Which of these 9 films that contain indium comes to an ionisation energy of 5.272 eV, within 0.080 eV? Each is calculated in turn with r2SCAN using VASP. All structures were taken after a relaxation with PBEsol. For each candidate, the band gap is already known from previous calculations:

| candidate | crystal structure | film | band gap (eV) |
|---|---|---|---|
| YScInN3(100) | C2/m | 9.8 Å | 1.088 |
| In2SbN(11-20) | R3m | 3.9 Å | 1.230 |
| AlInB2Sb4(010) | Cm | 8.1 Å | 0.485 |
| InAlN2(010) | – | 12 Å, In at the surface | 1.355 |
| GaInSbP(11-20) | P3m1 | 4.2 Å | 1.613 |
| Sc2InN3(10-10) | P-3m1 | 11.2 Å | 0.425 |
| AlGa2In2P5(11-20) | R3m | 7.9 Å | 1.591 |
| In2AsN(11-20) | R3m | 3.9 Å | 1.623 |
| Al3InN4(010) | Cm | 8.0 Å | 2.045 |

Previous work on films that contain indium shows that their band gaps and ionisation energies mostly increase together, which guides the selection.

1. We begin with In2AsN(11-20). Its ionisation energy comes out as 5.443 eV.
2. The result is above the target. We turn to AlGa2In2P5(11-20), whose band gap is smaller at 1.591 eV, and obtain 5.640 eV.
3. Contrary to the expectation from its band gap, AlGa2In2P5(11-20) is further from the target. We continue with this in mind. To lower the result, we choose InAlN2(010), whose band gap of 1.355 eV is smaller. The calculation gives 5.313 eV.

Its value matches the target of 5.272 eV within the tolerance, so this is the crystal the search looked for.